The pressure that gives BaTiO3 (R3m) a chosen lattice parameter a

The target is a lattice parameter a of 5.61 Å for BaTiO3 (R3m), within 0.01 Å. The setting to vary is pressure. Each run uses PET-OMAD-S in UPET. The settings at which a calculation may be performed are restricted to 0, 2.5, 5 and 7.5 GPa.

The first result is 5.55 Å. It comes from the run at 7.5 GPa. So far the result was too low. It is known that pressure usually shortens the lattice parameters. That pointed to 2.5 GPa as the next setting. The run gave 5.61 Å. This is within the tolerance. The search ends here.